I searched for the biaxial strain in the (111) plane at which the calculated mean nearest-neighbour distance of PtMo3 (Pm-3n) equals 2.5790 Å within 0.0008 Å. All runs used PBE in Quantum ESPRESSO. Only a fixed set of settings could be run, namely -1, 0, +1 and +2 %.

A first run at -1 % resulted in 2.5733 Å. The last result was too low, and because stretching a crystal usually moves its atoms apart, the following run used 0 %. It returned 2.5786 Å. This is within the tolerance, so the search ended there after two runs.